**Strain along [001] under uniaxial stress as a route to a target volume per atom in Cd2WMoO8 (P2)**

For Cd2WMoO8 (P2), the aim is a volume per atom of 12.892 Å³, within 0.008 Å³, and the strain along [001] under uniaxial stress needed for it is sought through calculations with PBE+rVV10L in VASP. Runs could be performed at -2.4, -1.2, 0, +1.2 and +2.4 % and at no other settings.

At 0 %, the first run yields 12.811 Å³. Here the value was too low, and stretching a crystal usually gives it more volume. The next setting chosen on that basis was +1.2 %, giving 12.853 Å³. The last two runs, joined by a straight line, point to about +2.3 %. The closest available setting, +2.4 %, gives 12.895 Å³. That result is within the tolerance, and no further runs were needed.